How strain along [0001] under uniaxial stress controls the mean nearest-neighbour distance of Ti2AlC (P6_3/mmc)

Goal of this search: a mean nearest-neighbour distance of 2.2740 Å for Ti2AlC (P6_3/mmc), with a tolerance of 0.0010 Å. The setting varied is strain along [0001] under uniaxial stress. Calculations use PBEsol in the unnamed plane-wave code. We may pick from -2, -1, 0, +1 and +2 %. No other setting can be run.

Run one is at 0 %. It yields 2.2849 Å. Here the result is too high. It is known that stretching a crystal usually moves its atoms apart. Following this, we try -2 %. It yields 2.2738 Å. Close enough. The target of 2.2740 Å is reached, and the search ends after two runs.